Search over pressure for a target minimum direct gap of InCuC2O6 (R-3)

Goal: a minimum direct gap of 0.315 eV (tolerance 0.005 eV) for InCuC2O6 (R-3), by adjusting the pressure. Method: PBE in GPAW 26.7.0. The geometries come from a prior relaxation with PBEsol. Only the settings 0, 1.5, 3 and 4.5 GPa are open to me for calculations.

I began with a run at 0 GPa, which gave 0.241 eV.

Because the first result was too low at the extreme setting, only one side of the range is left to search. I took 1.5 GPa next and obtained 0.272 eV.

A straight line through the last two runs reaches the target at about 3.6 GPa. The nearest available setting is 3 GPa, which gave 0.301 eV.

That moved toward the target but fell short. Going further, to 4.5 GPa, gave 0.326 eV.

I found no setting that gives 0.315 eV within the tolerance. The settings 3 GPa and 4.5 GPa are adjacent, and their results lie on either side of the target without reaching it. Of the two, 4.5 GPa comes closest with 0.326 eV. Interpolating linearly, the target would be reached at about 3.8 GPa.